This search looks for the biaxial strain in the (11-20) plane that gives SiC (wurtzite) a band gap of 2.06 eV. The tolerance is 0.01 eV. Each run uses PBEsol in VASP. Settings are fixed in advance. They are 0, +0.8, +1.6 and +2.4 %, and runs are possible at these only.

At 0 %, the first calculation gives 2.12 eV.

No setting lies past the one used first. That first value was too high. The search can therefore move in one direction only. It moves to +0.8 %, which gives 2.06 eV. That is close enough to 2.06 eV. No further runs are needed.